### Search among crystals of four elements for a crystal with a specified shear modulus

We searched 12 crystals of four elements for a crystal whose shear modulus equals 78.7 GPa to within 2.0 GPa, calculating one candidate at a time with WC in SIESTA. Earlier calculations had given the mean nearest-neighbour distance of every candidate. These values are collected in the following table.

```
candidate,mean nearest-neighbour distance (Å)
Zn3Cd2Se2S3 (R3m),2.4188
ZnCdSn2Sb4 (I-4),2.7279
InAgSeS (R3m),2.7230
BaCa2PbSe (P4/mmm),3.0305
Cs2AgAsBr6 (Fm-3m),2.9098
AlFeBi2O6 (R3),2.0222
GaInBiAs (Pmm2),2.6325
ZnAlPSe (R3m),2.3794
AlGaAg2Te4 (I-4),2.6676
In6SbAs2P3 (P31m),2.6017
TaNbAl2O8 (Cm),1.8686
InTlAg2S4 (I-4),2.5134
```

Earlier results for crystals of four elements showed that those with a larger mean nearest-neighbour distance mostly had a lower shear modulus. This guided the choice of candidates.

The first candidate was GaInBiAs, for which the shear modulus came out as 20.3 GPa. As the last result was too low, the search moved to a smaller mean nearest-neighbour distance and took TaNbAl2O8 (1.8686 Å), giving 78.7 GPa. This crystal met the requirement, and the search ended after two runs.